The biaxial strain in the (0001) plane at which Al3Cu2 (P-3m1) attains a given strain normal to the plane

The question is at which biaxial strain in the (0001) plane the strain normal to the plane of Al3Cu2 (P-3m1) reaches -0.308 %, within 0.070 %. Calculations with r2SCAN in the unnamed plane-wave code answer it. No settings other than -2, -1, +1 and +2 % were accessible to the calculations.

A first calculation at +2 % gives -0.625 %. The value so far is too low. Since a crystal that is stretched in a plane usually gets thinner across it, the next setting is +1 %, which gives -0.314 %. This lies within the tolerance, and the search ends after two runs.